Adjusting the volume per atom of NbBO4 (I4_1/amd) by varying the share of O replaced by S

The question is at which share of O replaced by S the volume per atom of NbBO4 (I4_1/amd) reaches 10.22 Å³, within 0.40 Å³. Calculations with PBEsol in CP2K provide the answer. Only the settings 0, 12.5, 87.5 and 100 % can be examined, as the runs are restricted to these values.

The search begins at 100 %, where the value is 17.12 Å³. With the first run placed at one end of the range of settings and its result too high, the remaining candidates all lay on one side, and the following run, at 87.5 %, gave 16.32 Å³. Continuing in the same direction, the calculation at 0 % gives 8.93 Å³. According to a linear estimate from the last two runs, the target lies near 15 %. At 12.5 %, the nearest setting available, the calculation yields 10.10 Å³. This lies within the tolerance, and the search ended there.